# Matching a required Debye temperature among crystals of space group Pm-3m that contain sulfur

Which of 10 crystals of space group Pm-3m that contain sulfur has a Debye temperature of 304.88 K, within 8.00 K? The Debye temperature is calculated with PBE in VASP for one candidate at a time.

Earlier calculations give the volume per atom of each candidate, as listed below.

| candidate | volume per atom (Å³) |
|---|---|
| Li8SeS3 | 16.07 |
| Na8SeS3 | 24.40 |
| K8SeS3 | 35.70 |
| BaSr3S4 | 29.46 |
| Ba4Se3S | 35.99 |
| Na8S3O | 21.29 |
| Ge4TeS3 | 22.17 |
| Sr4SeS3 | 28.72 |
| Rb8SeS3 | 41.19 |
| Mg4Se3S | 20.10 |

Among crystals of space group Pm-3m that contain sulfur, a larger volume per atom has mostly gone together with a lower Debye temperature in earlier results, and the choice of candidates follows this trend.

For Na8SeS3, the first candidate, the calculated Debye temperature is 331.04 K.

Since the value is too high, Sr4SeS3 is chosen next for its larger volume per atom of 28.72 Å³. It yields 307.15 K.

It is thus the crystal that was looked for.